One candidate at a time, MACE-MPA-0 runs in MACE look for a crystal among 11 crystals that contain ruthenium with a bulk modulus of 155 GPa, within 6 GPa.

The mean nearest-neighbour distance of every candidate is known from earlier calculations and listed below.

| candidate | structure | mean nearest-neighbour distance (Å) |
|---|---|---|
| PtIr2RuSi4 | Pm | 2.4240 |
| Sr2NbRuO6 | C2/m | 2.1284 |
| TiTaRu4 | F-43m | 2.6833 |
| Ba3ZrRu2O9 | P4/mmm | 2.2069 |
| PtRu5 | P-3m1 | 2.6671 |
| TaCoIrRu | Pmmm | 2.6967 |
| AlNiCuRu | P4mm | 2.5022 |
| NiRuSi2 | P2_1 | 2.3582 |
| Zn2FeRu3Si2 | I4mm | 2.5152 |
| FeRuBi2O6 | C2/m | 2.0408 |
| TiRu2Mo | P4/mmm | 2.6350 |

For crystals that contain ruthenium, earlier results suggest that the bulk modulus is mostly higher where the mean nearest-neighbour distance is larger, so the choice follows the mean nearest-neighbour distance.

1. First candidate: NiRuSi2, with a bulk modulus of 199 GPa.
2. The result is too high. Next comes Ba3ZrRu2O9, whose mean nearest-neighbour distance is smaller (2.2069 Å). It gives 156 GPa.

That matches the target of 155 GPa, so this is the crystal sought, found after two runs.